The biaxial strain in the (010) plane at which the band gap of Hf2GeSnO8 (Cmmm) equals 2.218 eV, to within 0.030 eV, is found by calculations in GPAW with WC. The structures used here are those relaxed with r2SCAN. Only the following settings are available for calculation: -1.5, -0.75, 0, +0.75 and +1.5 %.

At 0 %, the first run yields 1.948 eV.

Too low. To find the direction, a second run follows at −1.5 %, with the result 2.205 eV. The result lies within the tolerance, and the search stops here, after two runs.